The biaxial strain in the (110) plane is sought at which the volume per atom of BaF2 (fluorite) reaches 19.91 Å³, within 0.03 Å³. This is answered by calculations with PW91 in GPAW 26.7.0. Only the settings -3, -2, -1 and 0 % are available for runs.

The search is started at 0 %. The result is 20.38 Å³.

−1 % is chosen next. The reason is that the current value is too high and stretching a crystal usually gives it more volume. The run at −1 % gives 20.16 Å³.

The target is placed at about −2.1 % by a straight line through the last two runs. The run at −2 %, the nearest setting, gives 19.93 Å³.

This is within the tolerance, and the search ends.

The runs are collected in the table below. They are given in the order in which they were carried out.

| strain (%) | volume per atom (Å³) |
|---|---|
| 0 | 20.38 |
| −1 | 20.16 |
| −2 | 19.93 |